Pressure as a means of fixing the lattice parameter c of PdTe2 (CdI2 type)

This experiment determines, with PBE in ABINIT 10.8.3, the pressure at which PdTe2 (CdI2 type) has a lattice parameter c within 0.005 Å of 5.120 Å. The protocol allows calculations at 0, 0.5, 1 and 2 GPa and at no intermediate or further settings.

Run 1, at 0 GPa, gives 5.221 Å. The current result is too high. It is known that pressure usually shortens the lattice parameters, so the search moves to 0.5 GPa, where the value is 5.191 Å. Drawing a straight line through the two latest results puts the target near 1.68 GPa, so the next run is at 2 GPa. It gives 5.119 Å. This meets the target of 5.120 Å within the tolerance, and the search stops here.